Problem: find the pressure for which the calculated lattice parameter c of TaRu2 (P6_422) lies within 0.002 Å of 6.772 Å. Method: r2SCAN, in VASP 6.6.1. Only the following settings are available for runs: 0, 2, 4 and 6 GPa.

We begin at 0 GPa and obtain 6.811 Å. At this stage the value is too high. Physics helps with the next step: pressure usually shortens the lattice parameters. We therefore choose 2 GPa, which gives 6.798 Å. Drawing a straight line through the last two results, we expect the target near 6.0 GPa. We run at 6 GPa, the closest setting available, and obtain 6.773 Å. We have reached the target of 6.772 Å within the tolerance, which ends the search.